Question: at which pressure does the effective electron mass of H7C11N (P2_1/c) reach 1.17 mₑ, within 0.01 mₑ? Calculations with rVV10 in VASP are used to answer it. Only the following settings can be checked: 0, 1, 2 and 4 GPa.

A first calculation at 1 GPa returns 1.32 mₑ. Too high. With only one point the direction is unclear, so 0 GPa was tried next, giving 1.45 mₑ. From the last two points, a linear estimate places the target at about 2.2 GPa. The run at 2 GPa, the closest setting, returns 1.25 mₑ. The last step went the right way but not far enough, so 4 GPa, further on, is next. It gives 1.16 mₑ. The result meets the target (1.17 mₑ) within tolerance. Search complete. Between the runs, interpolation puts exactly 1.17 mₑ at about 3.78 GPa.

Below is the complete list of runs, kept in the order they were performed.

```
pressure (GPa)	electron mass (mₑ)
1	1.32
0	1.45
2	1.25
4	1.16
```